**Search among films with (11-20) faces for a crystal with a prescribed surface energy**

To find a crystal among 17 films with (11-20) faces with a surface energy of 2.59 J/m² (within 0.08 J/m²), candidates were calculated one after another at the r2SCAN+rVV10 level using the unnamed code.

From earlier calculations, the mean nearest-neighbour distance is available for all candidates. These values are listed below.

```
candidate         crystal structure    film  mean nearest-neighbour distance (Å)
TaWC(11-20)                    P3m1   6.1 Å                                 2.09
SrCaCu2P2(11-20)              P-3m1   4.0 Å                                 2.42
MgCdS2(11-20)                  P3m1   8.1 Å                                 2.42
BaMg2As2(11-20)               P-3m1  11.2 Å                                 2.77
SiC2(11-20)                    P3m1   8.8 Å                                 1.66
NaBiO3(11-20)                   R-3   8.4 Å                                 2.11
Al4SbAsP2(11-20)                R3m  10.0 Å                                 2.39
SnPbSeS(11-20)                  R3m  10.7 Å                                 2.67
ThAl2(11-20)                 P6/mmm   6.6 Å                                 2.80
InCuO2(11-20)              P6_3/mmc   5.0 Å                                 1.88
CdPbTe2(11-20)                 R-3m  11.2 Å                                 2.95
LiTaO3(11-20)                   R3c   5.2 Å                                 1.86
LiNbO3(11-20)                   R3c   5.1 Å                                 1.85
MgZnO2(11-20)                   R3m   4.8 Å                                 1.89
NaCoO2(11-20)                  R-3m   7.2 Å                                 1.97
InCu2Sb(11-20)                P-6m2  12.6 Å                                 2.57
Si3PbC4(11-20)                 P3m1   6.5 Å                                 1.80
```

The choice among the candidates is guided by earlier results for films with (11-20) faces, in which a larger mean nearest-neighbour distance mostly came with a lower surface energy. Calculated first, InCuO2(11-20) has a surface energy of 1.26 J/m². With the result below the target, we turned to SiC2(11-20), whose mean nearest-neighbour distance of 1.66 Å is smaller, and found 2.56 J/m². As this value agrees with 2.59 J/m² within the tolerance, this is the crystal sought, and the search ends here.